Which share of S replaced by P brings the lattice parameter a of YS (rock salt) to 5.54 Å, within 0.01 Å? PBEsol calculations in CP2K 2026.2 give the answer. Calculations can be done at 0, 25, 50, 75 and 100 % and at no other settings.

Starting at 100 % gives 5.61 Å.

Because the first run already sits at the end of the available range and its result is too high, the search continues on the one remaining side with 50 %, which yields 5.54 Å. This meets the target of 5.54 Å within tolerance, and no further runs are needed.